## Biaxial strain in the (110) plane and the Fermi velocity of Mn2Al (I4/mmm)

At which biaxial strain in the (110) plane does the Fermi velocity of Mn2Al (I4/mmm) come to 2.194 ×10⁵ m/s, within 0.005 ×10⁵ m/s? The question is addressed by calculations with PBEsol, carried out in CP2K 2026.2. Runs can be carried out at -1, -0.5, 0, +0.5 and +1 %, and at no other settings.

Starting at 0 %, the calculation returns 2.171 ×10⁵ m/s. This is below the target, and a single run does not show in which direction to move, so a second run is made at -0.5 %. It gives 2.197 ×10⁵ m/s. That value is acceptable, and the search is complete. By interpolation between the runs, the value of exactly 2.194 ×10⁵ m/s corresponds to about -0.442 %.